A screen of crystals of the CsCl type for a chosen elastic constant C12

To find a crystal among 13 crystals of the CsCl type with an elastic constant C12 of 112 GPa to within 6 GPa, sequential SevenNet-l3i5 calculations were carried out in SevenNet 0.13.0. For each candidate, the volume per atom had been obtained in earlier calculations. These values are shown below.

| candidate | volume per atom (Å³) |
|---|---|
| MnNi | 12.42 |
| YCu | 21.04 |
| AlIr | 13.73 |
| NiSi | 11.29 |
| NiGe | 12.89 |
| PtSn | 19.31 |
| SrTl | 34.81 |
| AlRu | 13.57 |
| VMn | 11.88 |
| ScCd | 22.32 |
| AlCo | 11.63 |
| AlRh | 13.58 |
| ScPt | 18.07 |

Previous results on crystals of the CsCl type showed the volume per atom and the elastic constant C12 mostly moving in opposite directions, those with a larger volume per atom having a lower elastic constant C12. This guided the search.

We began with ScCd, which gave 55 GPa. As the result was too low, ScPt followed, with a smaller volume per atom of 18.07 Å³. It gave 145 GPa. A straight line through the last two results placed the target at a volume per atom of about 19.63 Å³. Of the remaining candidates, PtSn came closest, with 19.31 Å³, and gave 114 GPa. This crystal was therefore identified as the one sought, and the search ended after three runs.